# Finding the right biaxial strain in its plane for a chosen mean nearest-neighbour distance in WTe2 (single layer)

The goal is a mean nearest-neighbour distance of 2.7404 Å for WTe2 (single layer), give or take 0.0008 Å. The question is what biaxial strain in its plane gets there. We use LAK calculations in VASP to find out. Runs were possible at a fixed set of settings only. These were -0.8, 0, +0.8 and +1.6 %.

A first calculation at +0.8 % gives 2.7509 Å. The current value is too high. Here the physics helps, since stretching a crystal usually moves its atoms apart. The next setting is therefore 0 %. It gives 2.7451 Å. A linear estimate puts the target at roughly −0.65 %. We try −0.8 %, the nearest setting, and get 2.7401 Å. This is close enough to the target of 2.7404 Å. The search stops after three runs.